We want a crystal among 10 crystals that contain hydrogen whose elastic constant C13 is 9 GPa to within 2 GPa. Each candidate is calculated separately with PET-MAD-S 1.6 in UPET 0.3.1. Known volumes per atom from earlier calculations, one per candidate:

<table>
<tr><th>candidate</th><th>volume per atom (Å³)</th></tr>
<tr><td>Sr2PH (P4/mmm)</td><td>25.00</td></tr>
<tr><td>CuH2 (rutile)</td><td>7.05</td></tr>
<tr><td>Na4LiH5 (I4/mmm)</td><td>12.63</td></tr>
<tr><td>YScAg2H8 (I-4)</td><td>10.37</td></tr>
<tr><td>LaH2F (P4/mmm)</td><td>25.71</td></tr>
<tr><td>Al2GaH9 (P-3m1)</td><td>9.97</td></tr>
<tr><td>BaAsH (R3m)</td><td>26.00</td></tr>
<tr><td>H4NF (P6_3mc)</td><td>10.04</td></tr>
<tr><td>Sr2BiH (P4/mmm)</td><td>31.28</td></tr>
<tr><td>MgH2 (rutile)</td><td>9.99</td></tr>
</table>

Earlier results for crystals that contain hydrogen show that those with a larger volume per atom mostly have a lower elastic constant C13. This guides the choice.

The first candidate is H4NF, with an elastic constant C13 of 27 GPa. The result lies above the target. A crystal with a larger volume per atom comes next, Na4LiH5 (12.63 Å³), and gives 8 GPa. This is the crystal the search was looking for. It took two runs.